To find the biaxial strain in the (010) plane that brings the volume per atom of MnZnTe2 (Cm) to 32.0 Å³ within 0.1 Å³, runs with MACE-MPA-0 in MACE 0.3.16 are made at several settings. Runs could be performed at -0.75, 0, +0.75 and +1.5 % and at no other settings.

To begin with, a run at 0 % gives 31.4 Å³. Here the value was too low, and stretching a crystal usually gives it more volume. The next setting chosen on that basis was +0.75 %, giving 31.7 Å³.

A straight line through the last two runs reaches the target at about +1.50 %. The nearest available setting is +1.5 %, which gives 32.0 Å³. That result is within the tolerance, and no further runs were needed.